At which share of Ga replaced by Al does the lattice parameter a of Ga2Tl2Se3S (P3m1) reach 3.873 Å, within 0.001 Å? r2SCAN+D3(BJ) calculations in the unnamed plane-wave code answer this. Calculations are available only at 0, 33.3, 66.7, 83.3 and 100 %.

The search starts at 33.3 %, which gives 3.877 Å.

The value lies above the target. With one point the direction is unknown, so a second run follows at 66.7 %, giving 3.873 Å.

This is within the tolerance, so the search ends.